Selecting from sheets that contain magnesium a crystal with a chosen ionisation energy

The task is to find which of 14 sheets that contain magnesium has an ionisation energy of 5.91 eV, within 0.10 eV. The ionisation energy is calculated with PBE+D3(BJ) in VASP 6.6.1, one candidate at a time. For each candidate, the band gap is already known from previous calculations, and the table below gathers them.

```
candidate           form  band gap (eV)
Mg4I5Br3    single layer            3.7
MgCdBr2Cl2  single layer            3.6
Mg2SnBr6        2 layers            2.8
MgH2O2          5 layers            3.4
CaMg2I6     single layer            3.6
MgCd2Cl6        2 layers            3.9
MgCl2       single layer            6.1
Mg2ZnCl6        2 layers            4.9
MgZnI4      single layer            2.1
Mg4H2O5     single layer            2.6
MgAu2SiS4       2 layers            1.8
MgBr2           3 layers            4.6
MgIn2Se4    single layer            0.8
MgI2            4 layers            3.6
```

Within sheets that contain magnesium, earlier results show a larger band gap mostly paired with a higher ionisation energy, and this is what guides the choice here. For MgCl2, the first candidate, the calculation gives an ionisation energy of 8.22 eV. Since the value is too high, the next candidate is MgCdBr2Cl2, with a smaller band gap of 3.6 eV. Its result is 7.27 eV. To bring the value down, we move to a smaller band gap and take MgZnI4, at 2.1 eV. The calculation gives 6.19 eV. A straight line through the last two results puts the target at a band gap of about 1.7 eV. Of the remaining candidates, MgAu2SiS4 comes nearest, at 1.8 eV, and it gives 5.31 eV. The search therefore finishes without finding the crystal it was meant to find. From the values obtained and the rule behind the choice of candidates, one expects that crystal to have a band gap in the range from 1.8 eV to 2.1 eV. The candidates still untried all lie outside this range. The closest value seen so far is 6.19 eV, obtained for MgZnI4.